Finding the share of Te replaced by Sb that gives MoTeS (sheet) a chosen maximum gap near the Fermi level

We want to find the share of Te replaced by Sb at which MoTeS (sheet) has a maximum gap near the Fermi level of 0.767 eV, give or take 0.020 eV. To do so, we run calculations with PBE in CP2K 2026.2. It helps to keep in mind that the calculations cover just 0, 8.33, 14.29 and 25 %, and nothing beyond these settings.

Starting at 0 %, the calculation returns 0.969 eV. The first run already used a setting at one end of the available range, and its result came out too high. That leaves only settings on one side to try, so the next run uses 14.29 %. It gives 0.754 eV. That result lies within the tolerance, and the search ends here, after two runs.